**A target bulk modulus among crystals that contain silver**

We searched 16 crystals that contain silver for one with a bulk modulus of 82.96 GPa, within 5.00 GPa, computing the bulk modulus of each candidate in turn with PBEsol in Quantum ESPRESSO 7.5. Earlier calculations give the formation energy of each candidate, listed below.

| candidate | formation energy (eV/atom) |
|---|---|
| CuAgSn2 (P-3m1) | −0.035 |
| NaAg2 (cubic Laves) | −0.054 |
| K3AgBr4 (Pm-3m) | −1.419 |
| Rb3AgCl4 (Pm-3m) | −1.489 |
| TlAgSe2 (I-42d) | −0.145 |
| AgBr (rock salt) | −0.387 |
| RbAg3Br4 (Pm-3m) | −0.608 |
| Ag3Au (Cu3Au type) | −0.044 |
| Y2AgAu (Heusler) | −0.612 |
| Ti2CuAg (P4/mmm) | −0.013 |
| AlAg (P4/mmm) | −0.036 |
| CsAg2I3 (Cmcm) | −0.830 |
| Li2Ag2BrCl3 (R3m) | −1.100 |
| GaInAg2O4 (P2/m) | −1.175 |
| Mg4Ag4Sb3As (P-43m) | −0.241 |
| AlAg (WC type) | −0.078 |

For crystals that contain silver, earlier results show a higher bulk modulus mostly where the formation energy is higher, so this trend guides the search.

The first candidate is AgBr, whose bulk modulus comes out as 52.89 GPa. Since the result is too low, we chose Ti2CuAg, whose formation energy is higher at −0.013 eV/atom, and obtained 133.71 GPa. A straight line through the last two results puts the target at a formation energy of about −0.248 eV/atom. Of the remaining candidates, Mg4Ag4Sb3As (−0.241 eV/atom) comes nearest, and it gives 69.22 GPa. The last two results, taken on a straight line, call for a formation energy near −0.192 eV/atom, and the best match remaining, TlAgSe2 with −0.145 eV/atom, gives 49.83 GPa. The result for TlAgSe2 moved away from the target, against the rule of thumb, so the formation energy is clearly not all that counts. We continued the search nonetheless. Since the result is too low, we chose CuAgSn2, whose formation energy is higher at −0.035 eV/atom, and obtained 83.30 GPa. The result falls within the tolerance, so this is the crystal the search was looking for.